### The share of Gd replaced by Y at which Gd2CuO4 (I4/mmm) attains a prescribed mean nearest-neighbour distance

The mean nearest-neighbour distance of Gd2CuO4 (I4/mmm) is to be brought to 2.1183 Å, within 0.0010 Å, by choosing the share of Gd replaced by Y. Calculations use r2SCAN in the unnamed code. Only the settings 0, 25, 50, 75 and 100 % are available for calculation.

Run 1 is at 0 % and gives 2.1297 Å.

At the starting setting, which lies at one end of the range, the value came out too high. All remaining candidates lie on one side of this setting. Of these, 50 % was run next. Its result is 2.1114 Å.

Drawing a straight line through the last two runs gives about 31 %. At 25 %, the nearest available setting, the result is 2.1186 Å.

The target is met within the tolerance. The search ends with this run.